**Finding the share of Ti replaced by In at which TiO2 (I4/mmm) reaches a target lattice parameter c**

For TiO2 (I4/mmm), the share of Ti replaced by In is sought at which the lattice parameter c comes to 3.81 Å, with a tolerance of 0.01 Å. Each run is an LDA calculation in Quantum ESPRESSO. Calculations are available only at 0, 8.33, 12.5 and 25 %.

The initial run is made at 0 % and gives 3.74 Å. A value that is too low at the extreme setting of the range leaves only one direction open. The search continued with 12.5 % and obtained 3.79 Å.

This moved toward the target without reaching it. Continuing in the same direction to 25 % gives 3.81 Å. This lies within the tolerance, and the search ends after three runs.